For Cr3Se4 (C2/m), the strain along [010] under uniaxial stress giving a volume per atom of 20.14 Å³ (within 0.01 Å³) is determined by a series of PBE runs in VASP. No settings other than -0.8, 0, +0.8 and +1.6 % were considered in the runs.

At +0.8 %, the first run yields 20.07 Å³.

It is known that stretching a crystal usually gives it more volume. As the current value is too low, +1.6 % is run next and gives 20.14 Å³.

The target of 20.14 Å³ is met within the tolerance, and the search is stopped.